Among 10 crystals that contain palladium, one with a mean nearest-neighbour distance within 0.02 Å of 2.43 Å is sought. Calculations with r2SCAN in VASP are run for one candidate at a time. The following table lists the known mean atomic mass of each candidate.

```
candidate           structure  mean atomic mass (u)
CaPdH3       cubic perovskite                 29.90
CoPdSi2                Pmc2_1                 55.38
Cu3Au4PdSn4              C2/m                129.98
Nb2Ni5Pd5                Pmmm                 84.28
MgAuPd2              P4_2/mmc                108.53
PdPt3Ge4                   Pm                122.77
AlPd6BBi                  P-6                 98.37
Pd3Sn7                  Im-3m                115.02
PdPt3Si3Ge                 Pm                106.07
Nb2Pd3S8                 Pbam                 58.58
```

The choice of candidates follows a pattern seen in earlier results for crystals that contain palladium: a higher mean atomic mass mostly comes with a larger mean nearest-neighbour distance. Starting with Cu3Au4PdSn4, the calculation gives 2.70 Å. Since the value is above the target, a candidate with a lower mean atomic mass is chosen: AlPd6BBi, at 98.37 u. Its result is 2.42 Å. This is the crystal that was looked for, so the search ends here.